The biaxial strain in its plane needed for a set band gap of ZrPtSe2S2 (single layer)

For ZrPtSe2S2 (single layer), find the biaxial strain in its plane that gives a band gap of 0.73 eV, within 0.01 eV. Method PBE, program VASP. Runs are possible only at 0, +0.8, +1.6 and +3.2 %.

First run at 0 %: 0.68 eV. Since the first run already sat at an end of the range and came out too low, the search can only move the other way. +0.8 % gives 0.73 eV. This is within tolerance, and the search ends after two runs.